Al (fcc): finding the uniaxial strain along z that gives a wanted pressure

At what uniaxial strain along z does the pressure of Al (fcc) reach −1.9 GPa, within 0.1 GPa? Calculations with PBEsol in the unnamed plane-wave code were used to find out. Calculations are available only at the following settings: -3, -2.5, -2, -1.5, -0.5, +0.5, +1, +1.5, +2, +2.5 and +3 %.

A first calculation at +1 % yields −0.8 GPa. The value so far is too high. Since stretching a crystal lowers the pressure in it, the next setting to try is +2 %, which gives −1.5 GPa. A straight-line estimate through the last two runs lands at about +2.57 %. Since +2.5 % is the nearest available setting, that was run next, giving −1.9 GPa. That is close enough to the target of −1.9 GPa, and the search ends.